# Selecting from crystals of four elements by bulk modulus

This section looks for a crystal among 8 crystals of four elements whose bulk modulus is 93 GPa, within 6 GPa. Candidates are calculated one after another with PET-MAD-S 1.6 in UPET 0.3.1. From earlier calculations, the candidates have the following values of the volume per atom.

```
candidate,structure,volume per atom (Å³)
InSbS2O2,Cmmm,17.4
Zr5HfC3N3,Cm,12.5
VWSi2C4,P3m1,11.2
Zn3CdSeS3,Amm2,21.7
Al3In3PN5,P3m1,14.3
Y2PCl2F,Pmmm,25.3
AlIn4As2P3,R3m,25.7
TiSi2Ge4Sn,P-42m,24.2
```

Guided by earlier results for crystals of four elements, the search assumes that a larger volume per atom mostly means a lower bulk modulus.

The search begins with VWSi2C4, which gives 228 GPa.

The result exceeds the target. Moving to a larger volume per atom, the next candidate is Zn3CdSeS3 (21.7 Å³), which gives 66 GPa.

With the result too low, InSbS2O2 follows, having a smaller volume per atom of 17.4 Å³. It gives 89 GPa.

With this result, the search has found its crystal.